Which of 12 crystals with the Heusler structure has a transverse speed of sound of 2.69 km/s, within 0.07 km/s? The transverse speed of sound is calculated with PBE in Quantum ESPRESSO 7.5, one candidate at a time. We start from earlier calculations of the volume per atom. The table gives it for every candidate.

| candidate | volume per atom (Å³) |
|---|---|
| TiTaRu2 | 15.3 |
| Ta2VOs | 15.9 |
| LiIn2Pt | 18.1 |
| TiBeCo2 | 10.9 |
| Y2ZnCu | 21.9 |
| LiIn2Rh | 17.3 |
| Al2NiRu | 12.8 |
| TiMnCo2 | 12.4 |
| Sc2CuAg | 18.8 |
| LiIn2Ru | 17.3 |
| Ta2OsMo | 16.4 |
| LiIn2Pd | 18.3 |

For crystals with the Heusler structure, volume per atom and transverse speed of sound mostly move in opposite directions in earlier results. A larger volume per atom thus points to a lower transverse speed of sound. This rule is limited to crystals with the Heusler structure.

The first candidate is LiIn2Rh. Its transverse speed of sound comes out at 2.14 km/s. Below target. We move to a smaller volume per atom and calculate TiTaRu2, at 15.3 Å³. This gives 2.51 km/s. The result is below the target, so we pick a crystal with a smaller volume per atom. This is Al2NiRu, with 12.8 Å³. It yields 3.51 km/s. The search ends without a match. The results so far and the search rule place the wanted volume per atom between 12.8 Å³ and 15.3 Å³. None of the untried candidates falls in that range. The closest result was 2.51 km/s, for TiTaRu2.